We require a crystal, from 14 crystals that contain germanium, whose band gap is 4.8 eV (tolerance 0.2 eV). Each candidate is calculated in turn with VASP at the HSEsol level. All structures were first relaxed at the PBEsol level. The candidates and their known mean atomic masses are listed below.

```
candidate           mean atomic mass (u)
Si2GeO6 (C222)                        25
Ge2SnTe3 (P-3m1)                     108
SiGeSn2Te8 (P-42m)                   113
GeS2 (I-42d)                          46
ZrGeO4 (Cmmm)                         38
GeO2 (I4_1/amd)                       35
SiGe7 (P3m1)                          67
GeO2 (Fd-3m)                          35
Ge3C5 (P-43m)                         35
SiGeO4 (F-43m)                        27
ZrSiGePbO8 (P2)                       44
Cd2GeSnP4 (P1)                        68
Si3Ge3N8 (P-6)                        30
GeO2 (P4_2/mnm)                       35
```

Past results for crystals that contain germanium suggest that a higher mean atomic mass mostly means a smaller band gap, and this is used to guide the search.

We began with GeO2 (P4_2/mnm), which gives 3.5 eV. Next comes Si2GeO6, chosen for its lower mean atomic mass of 25 u because the last result was too low, and it yields 6.5 eV. The last two results, joined by a straight line, point to a mean atomic mass of about 31 u. Si3Ge3N8, with 30 u, is the closest remaining candidate and gives 4.6 eV. This crystal meets the requirement, and no further candidates need checking.